Target: an isotopically pure lattice thermal conductivity at 300 K of 47.7 W/(m K), give or take 3.0 W/(m K). Candidates: 10 crystals that contain germanium. Method: PBEsol in VASP, one crystal per run. The table lists the transverse speed of sound of every candidate, taken from earlier calculations.

<table>
<tr><th>candidate</th><th>structure</th><th>transverse speed of sound (km/s)</th></tr>
<tr><td>Si9Ge</td><td>I-4</td><td>4.8</td></tr>
<tr><td>TiPtGe</td><td>half-Heusler</td><td>2.5</td></tr>
<tr><td>Zr2SiGeO8</td><td>I-4</td><td>4.1</td></tr>
<tr><td>Si3Ge</td><td>P-4m2</td><td>4.3</td></tr>
<tr><td>MgGeAs2</td><td>I-42d</td><td>2.4</td></tr>
<tr><td>SiGeO4</td><td>Cmmm</td><td>5.6</td></tr>
<tr><td>Si7GeC8</td><td>F-43m</td><td>7.1</td></tr>
<tr><td>MgGeP2</td><td>I-42d</td><td>3.2</td></tr>
<tr><td>LiGeBS4</td><td>I-4</td><td>2.9</td></tr>
<tr><td>Cs2GeCl6</td><td>Fm-3m</td><td>1.3</td></tr>
</table>

Among crystals that contain germanium, a higher transverse speed of sound has mostly gone with a higher isotopically pure lattice thermal conductivity at 300 K in earlier results, so the search uses that. The first crystal calculated is Zr2SiGeO8. Result: 10.9 W/(m K). The value falls short. A higher transverse speed of sound should help, so Si9Ge, at 4.8 km/s. It gives 48.2 W/(m K). This crystal meets the condition, and the search ends here.